The mean nearest-neighbour distance of ScFeBi2O6 (R3) depends on the biaxial strain in the (0001) plane. The setting at which it reaches 2.100 Å, within 0.001 Å, is located here by calculations with PET-OMat-S in UPET. Only the settings -1, 0, +1 and +2 % are accessible to calculation.

The initial run is made at 0 %. It gives 2.090 Å. The next run uses +1 % and gives 2.096 Å. This setting was chosen because the value so far was too low, and stretching a crystal usually moves its atoms apart. On a linear estimate from the preceding two runs, the target should be met near +1.7 %. The next run is at +2 %, the nearest setting available, and gives 2.100 Å. The result is thus close enough to the target, and the search is complete after three runs.